# Target volume per atom of Mg2Zn2CdTe5 (Imm2): scan over biaxial strain in the (010) plane

The task was to find the biaxial strain in the (010) plane at which the volume per atom of Mg2Zn2CdTe5 (Imm2) reached 31.77 Å³, within 0.06 Å³. This was answered with calculations using PET-MAD-S 1.6+D3(BJ) in UPET. Runs could be carried out only at -1.5, -0.75, 0, +0.75 and +1.5 %.

We started at 0 %, which gave 31.19 Å³.
The result was too low, and it is known that stretching a crystal usually gives it more volume. The search therefore moved to +1.5 %, which gave 31.77 Å³.
That result was close enough to 31.77 Å³, so the search stopped after two runs.